The question was which of 13 crystals that contain tantalum had an elastic constant C44 of 131.7 GPa, within 4.0 GPa. The elastic constant C44 was calculated for one candidate at a time with PBEsol in the unnamed plane-wave code.

Below, each candidate is listed with its formation energy, taken from earlier calculations.

```
candidate              formation energy (eV/atom)
YTaC2 (R-3m)                              −0.5748
TaVWC2 (R3m)                              −0.4217
TaNiSi (half-Heusler)                     −0.3812
Ta8W (I4/mmm)                             −0.0164
TaRe2 (CdI2 type)                         −0.0425
TaIrWMo (F-43m)                           −0.0826
Ta2Al5Ru (P4/mmm)                         −0.2112
TaW3 (P4_2/mmc)                            0.0556
TaVCN (P3m1)                              −0.7472
TaNbC2 (P4/nmm)                           −0.6645
ZrTaCN (P4/mmm)                           −1.1212
TaWMoP3 (R3)                              −0.7537
TaCo6W (P-6m2)                            −0.2103
```

The choice of candidates followed earlier results for crystals that contain tantalum, in which a higher formation energy mostly came with a lower elastic constant C44. TaVWC2 was calculated first. Its elastic constant C44 was 163.4 GPa. A candidate with a higher formation energy was needed because the result was too high. TaCo6W, with −0.2103 eV/atom, gave 131.8 GPa. The crystal therefore met the requirement, and the search stopped here.